# TiB2 (P6/mmm): the biaxial strain in the (0001) plane that gives the wanted Drude plasma energy

The biaxial strain in the (0001) plane at which the Drude plasma energy of TiB2 (P6/mmm) reaches 3.72 eV, within 0.02 eV, is sought by calculations with RPBE in VASP 6.6.1. No settings other than -4.5, -3, -1.5 and 0 % were considered in the runs.

Starting at 0 %, a value of 3.60 eV is obtained. Since the value at the extreme setting was already too low, the search is limited to the settings on one side. -3 % is tried next and gives 3.84 eV. The target is estimated at about -1.5 % by a straight line through the last two points. A run at -1.5 %, the nearest available setting, gives 3.73 eV. The target of 3.72 eV is met within the tolerance, and the search is stopped.